The candidates are 14 crystals of space group Cc. The goal is a band gap of 4.84 eV, within 0.20 eV. We calculate the band gap of one candidate after another, with GLLB-SC in GPAW 26.7.0. Relaxation of the structures was done earlier, with PBE. The mean atomic mass of each candidate is already known:

```
candidate  mean atomic mass (u)
SiGeN2O                      29
Ge2SnN4                      46
ZrSi2N4                      29
GaSbTe3                     115
GaSbSe3                      86
Si2GeN4                      26
AlInO3                       38
Ga2S3                        47
BiSbS3                       85
BaPI                         98
BaSbCl                       98
ZnSnAsP                      72
Hf2N2O                       80
Ga2Se3                       75
```

We choose by mean atomic mass. For crystals of space group Cc, a higher mean atomic mass has mostly gone with a smaller band gap. First candidate: Ge2SnN4. Result: 1.68 eV. Too low. Next is Si2GeN4, whose mean atomic mass is lower (26 u). The result is 5.03 eV. This is the crystal we were looking for.